The question is at which share of Ge replaced by Si the lattice parameter c of K3AuGe4 (Pmmn) reaches 5.962 Å, within 0.005 Å. Calculations with r2SCAN in VASP 6.6.1 answer it. We can run calculations at the following settings only: 0, 37.5, 62.5, 75 and 100 %.

The search starts at 100 %. The result is 5.900 Å. The first run was made at a setting at one end of the range, and its value was too low, so only settings on one side remain. The next run therefore uses 62.5 %, which gives 5.973 Å. The results at 62.5 % and 100 % bracket the target. So 75 %, between these two, is tried next. It gives 5.949 Å. Between 62.5 % and 75 % the result passes the target of 5.962 Å. Neither of these neighbouring settings lands within the tolerance. There is no further setting between them. The closest is 62.5 %, giving 5.973 Å. Linear interpolation places the target at about 68 %.